The goal was to identify which of 12 crystals that contain silver has a density of 9.18 g/cm³ to within 0.20 g/cm³. For this purpose, the density was calculated with PBE in the unnamed code, one candidate after another. Each candidate's mean atomic mass was known beforehand and is given in the table below.

```
candidate     structure  mean atomic mass (u)
InAg2            P6/mmm                 110.2
Zn2Ag3            Pm-3m                  90.9
AgBr2       cubic Laves                  89.2
RbAg2SnSe4        I-42m                  92.0
Zn2Tl2Ag         I4/mmm                 129.5
Zr4Ag            I4/mmm                  94.6
Ag3WS4            Pm-3m                  79.5
CsAg2       cubic Laves                 116.2
AgCl             I4/mmm                  71.7
RbAg3            I4/mmm                 102.3
AgPbCl3            Cmmm                  84.3
AgCl               Imm2                  71.7
```

Since earlier results for crystals that contain silver show that a higher density is mostly found where the mean atomic mass is higher, the search was directed accordingly. We began with RbAg2SnSe4, for which the calculation yields 5.21 g/cm³. As the value lies below the target, the search continued with Zn2Tl2Ag, which has a higher mean atomic mass of 129.5 u and gives 9.07 g/cm³. The crystal thus meets the target of 9.18 g/cm³ within the tolerance and is the one the search was aimed at.